This search identifies, among 11 crystals of 5 elements, a crystal whose formation energy equals −0.51 eV/atom within 0.10 eV/atom, calculating one candidate at a time (PBEsol, the unnamed code). Previously calculated volumes per atom of the candidates are given below.

```
candidate	volume per atom (Å³)
Al3Ga4InSb6As2 (Pm)	27.860
Ac4AsPH4Br2 (C2/m)	21.700
Al4GaInAs2P4 (C2)	21.922
Hf3SiGe2Sn2O16 (Pmm2)	11.097
LiNbP3HO10 (C2)	16.308
BaSrTiNbO6 (F-43m)	12.707
BaSrZrTiO6 (P4_2/m)	13.163
Nb3Ru3Si2GeSn (Pm)	16.811
Mg2Cd2HgTeSe4 (C2)	28.659
HfSi3Ge2Sn2O16 (Pmm2)	9.905
Ca4AlGa3Si4H4 (P3m1)	16.548
```

Earlier results for crystals of 5 elements show that a larger volume per atom mostly goes with a higher formation energy, which guides the choice. For HfSi3Ge2Sn2O16, the first candidate, the formation energy is −2.23 eV/atom. The value is too low. Ac4AsPH4Br2, with a larger volume per atom (21.700 Å³), gives −1.28 eV/atom. To raise the result, the next candidate has a larger volume per atom: Al3Ga4InSb6As2 at 27.860 Å³, yielding −0.15 eV/atom. This is too high, so a crystal with a smaller volume per atom follows: Al4GaInAs2P4 (21.922 Å³), giving −0.44 eV/atom. This crystal fulfils the requirement, and the search is complete after four runs.